# Picking one of the crystals that contain bismuth by its formation energy

Goal: a formation energy of -1.78 eV/atom, within 0.10 eV/atom, among 11 crystals that contain bismuth. Method: r2SCAN in the unnamed plane-wave code, applied to one candidate after another. For each candidate, earlier calculations provide the volume per atom. These values are collected below.

| candidate | structure | volume per atom (Å³) |
|---|---|---|
| Ca6SnBiN2 | Fm-3m | 23.3 |
| Ga2CdBi2 | Cmmm | 26.8 |
| LaAg2BiSe2O2 | P4mm | 19.6 |
| InBi | Pmmn | 29.9 |
| TaPb2BiO6 | I4/m | 15.0 |
| BaNaHfBiO6 | F-43m | 14.3 |
| BiPSe4 | Cmcm | 31.2 |
| La4Pt4BiSb3 | P-43m | 26.9 |
| Mg3Bi2 | P-3m1 | 27.9 |
| Ba2FeBiO6 | Fm-3m | 14.2 |
| LiTi2BiO6 | P4/mmm | 11.5 |

The trend holds within crystals that contain bismuth. Earlier results link a larger volume per atom to a higher formation energy in most cases. So the volume per atom guides the choice.

The first candidate is InBi. Its formation energy comes out as 0.00 eV/atom.

Too high. The next choice is LaAg2BiSe2O2, whose volume per atom is smaller, at 19.6 Å³. Its result is -1.46 eV/atom.

Linear estimate from the last two results: volume per atom about 17.3 Å³. Closest remaining candidate TaPb2BiO6 (15.0 Å³) gives -1.85 eV/atom.

This crystal is the one sought. The search took three runs.